Target for this series: a volume per atom of 9.38 Å³ for Ti2MoN3 (Immm), within 0.02 Å³, by adjusting the pressure. Calculations are done with PBEsol in Quantum ESPRESSO. It should be recorded that runs were possible at 0, 3, 6 and 12 GPa and at no other settings.

The initial run at 0 GPa returned 9.45 Å³. It is known that pressure lowers the volume per atom. As the present value is too high, the search moved to 6 GPa, which gave 9.28 Å³. The last two results, joined by a straight line, indicate roughly 2.5 GPa. At 3 GPa, the closest setting, the result was 9.37 Å³. The result agrees with the target of 9.38 Å³ within the tolerance, so no further runs are needed. The search took three runs.

The table below records each of these runs in the sequence in which it was performed.

| pressure (GPa) | volume per atom (Å³) |
|---|---|
| 0 | 9.45 |
| 6 | 9.28 |
| 3 | 9.37 |